### Ba2SnO4 (I4/mmm): choice of strain along [110] under uniaxial stress for a target static permittivity

PBEsol calculations in the unnamed plane-wave code are used to find the strain along [110] under uniaxial stress that gives Ba2SnO4 (I4/mmm) a static permittivity of 20.57. A result within 0.09 counts as a match. Runs are available only at -1, 0, +1 and +2 %.

Starting at 0 % gives a value of 20.00.
The value is below the target. A second run at −1 % is needed to find the direction. It gives 19.54.
A straight line through the last two runs reaches the target at about +1.2 %. The nearest available setting is +1 %. It gives 20.57.
That is within the allowed distance from 20.57. The search is complete.

The complete set of runs is tabulated here in sequence.

| strain (%) | static relative permittivity |
|---|---|
| 0 | 20.00 |
| −1 | 19.54 |
| 1 | 20.57 |